The question addressed here is which of 13 crystals that contain oxygen has a band gap of 3.340 eV, within 0.200 eV. The band gap is calculated for one candidate at a time with LAK in VASP 6.6.1. Previous calculations have established the formation energy of each candidate, and these values are summarized in the table.

| candidate | formation energy (eV/atom) |
|---|---|
| Sr2ZrTiO6 (Fm-3m) | -3.5616 |
| ZrO2 (P4_2/nmc) | -3.8033 |
| NaLiSO (P3m1) | -1.2089 |
| Y6Al2O (Fm-3m) | -0.8580 |
| SbO2 (I4_1/amd) | -1.3233 |
| BaHf2PbO6 (Pmm2) | -3.3558 |
| ScTaPb2O6 (Amm2) | -2.7318 |
| ZrHf2SiO8 (I-4m2) | -3.5200 |
| AlInB2O6 (R-3) | -2.7044 |
| SnPbBiSbCl2O4 (Cm) | -1.5542 |
| Sr2SnPbO6 (Fm-3m) | -2.2067 |
| BaTaSbO6 (F-43m) | -2.6710 |
| Mg2HfTiO6 (R3) | -3.4193 |

The choice of candidates rests on earlier findings for crystals that contain oxygen, according to which their formation energies and band gaps mostly vary in opposite directions.

1. The search begins with Mg2HfTiO6, for which the calculation gives 4.293 eV.
2. The value lies above the target. The next candidate is therefore ScTaPb2O6, with a higher formation energy of -2.7318 eV/atom, and its calculation yields 3.478 eV.

This crystal thus satisfies the condition of the search, which ends here.